Using revPBE+D3 in SIESTA, we look for the biaxial strain in the (001) plane that gives GeSnO4 (I4_1md) a volume per atom of 11.66 Å³, within 0.04 Å³. Only a discrete set of settings can be examined here, namely -1.5, 0, +1.5 and +3 %.

The search starts at 0 %, where the calculation gives 11.40 Å³. It helps here to recall that stretching a crystal usually gives it more volume. The value obtained so far is too low, so the next run uses +3 %, on the side this indicates, and yields 11.90 Å³.

A straight line through the last two runs reaches the target at about +1.6 %. The nearest setting available is +1.5 %, which gives 11.65 Å³. The target of 11.66 Å³ is thus met within the tolerance, and the search ends.